This search looked for the biaxial strain in its plane that brought the band gap of B2PN (single layer) to 1.303 eV, with a tolerance of 0.020 eV, using GFN1-xTB in tblite. Runs were possible only at the following settings: -3, -1.5, 0, +1.5 and +3 %.

The search began at 0 %, which gave 1.077 eV. As the value fell short of the target and one run could not show the direction, a second run was made at -3 %. It returned 0.808 eV.

A straight line through the last two runs reached the target at about +2.5 %. The nearest setting available was +3 %, which gave 1.293 eV. This met the tolerance, and no further runs were needed. In total, three runs were made.